### Finding the biaxial strain in the (001) plane at which AlGa2InPN3 (Pm) reaches a given mean nearest-neighbour distance

Question: which biaxial strain in the (001) plane gives AlGa2InPN3 (Pm) a mean nearest-neighbour distance of 2.018 Å, to within 0.002 Å? Runs with SevenNet at the SevenNet-0 level settle it. The calculations are limited to -3, -2, -1 and 0 %.

The run at 0 % comes first and gives 2.028 Å. The value so far is too high. Since stretching a crystal usually moves its atoms apart, the next setting is -2 %, which gives 2.013 Å. A linear estimate from the last two runs puts the target at about -1.3 %, so we run the closest setting, -1 %, and get 2.021 Å. No setting meets the target. -2 % and -1 % are neighbouring settings whose results bracket 2.018 Å, but neither is within tolerance. The closest is -1 %, with 2.021 Å, and a straight line between the two reaches the target at about -1.4 %.